Among 10 iron-doped crystals, the search is for one with a gap between filled and empty levels of 0.200 eV within 0.040 eV, using PBEsol calculations in the unnamed code, one candidate at a time.

For each candidate, the distance to the site's neighbours is already known from earlier calculations:

```
candidate    crystal structure                      defect  mean distance to neighbours (Å)
BaSc2Se4O12                P-1  Fe-doped, cell of 38 atoms                           1.7341
Co3IrSi4                    R3  Fe-doped, cell of 32 atoms                           2.5267
Zn2SeS                    P3m1  Fe-doped, cell of 32 atoms                           2.3438
Y2Si2O7                   C2/m  Fe-doped, cell of 33 atoms                           1.7630
Ga2O3                     C2/m  Fe-doped, cell of 40 atoms                           2.0348
Al2SiGeO7                   Cm  Fe-doped, cell of 44 atoms                           1.7585
Mg2AlAgS4                I-42m  Fe-doped, cell of 64 atoms                           2.3038
La2Ti2O7                Cmc2_1  Fe-doped, cell of 44 atoms                           1.9091
Ge                    P6_3/mmc  Fe-doped, cell of 48 atoms                           2.2708
In2O3                     R-3c  Fe-doped, cell of 40 atoms                           2.0842
```

In earlier results for iron-doped crystals, the gap between filled and empty levels is mostly smaller where the distance to the site's neighbours is larger. This is used to choose the next candidate. First in line is Fe-doped BaSc2Se4O12, whose gap between filled and empty levels is 0.927 eV. With the result too high, Fe-doped Zn2SeS is chosen for its larger distance to the site's neighbours of 2.3438 Å. It yields 0.000 eV. Drawing a straight line through the two latest results gives a distance to the site's neighbours of about 2.2123 Å. Among the remaining crystals, Fe-doped Ge (2.2708 Å) is nearest, with a result of 0.279 eV. A straight line through the last two results puts the target at a distance to the site's neighbours of about 2.2915 Å. Of those left, Fe-doped Mg2AlAgS4 comes nearest (2.3038 Å), and it gives 0.103 eV. Here the screening comes to an end with no hit. The rule behind the search, together with the results so far, calls for a distance to the site's neighbours between 2.2708 Å and 2.3038 Å, and the list of untried candidates holds none in that range. With 0.279 eV, the value for Fe-doped Ge was the closest.